We search 10 crystals that contain oxygen for one with a volume per atom of 12.166 Å³, within 0.200 Å³, computing candidates one by one with r2SCAN in VASP. The table below lists the mean atomic mass of each candidate, which is already known.

```
candidate   structure  mean atomic mass (u)
LuYTa2O8           C2                 62.81
Li2CrO4          Cmcm                 18.55
BaCaZrNbO6       Amm2                 45.75
CsOs2O6         Fd-3m                 67.71
YSbO4        I4_1/amd                 45.78
BaMgS2O7         Ama2                 30.70
Mn2SeSO8         Amm2                 29.07
Ti2SiGeO8       I-4m2                 27.04
GaSnBO4          Pnma                 37.61
AlAu2BiO4       P-3m1                 86.74
```

For crystals that contain oxygen, earlier results mostly pair a higher mean atomic mass with a larger volume per atom. Candidates are picked with this in mind.

We start with Li2CrO4, which gives 10.669 Å³. With the result too low, we turn to GaSnBO4, which has a higher mean atomic mass (37.61 u). Result: 12.129 Å³. The search is therefore over: this crystal meets 12.166 Å³.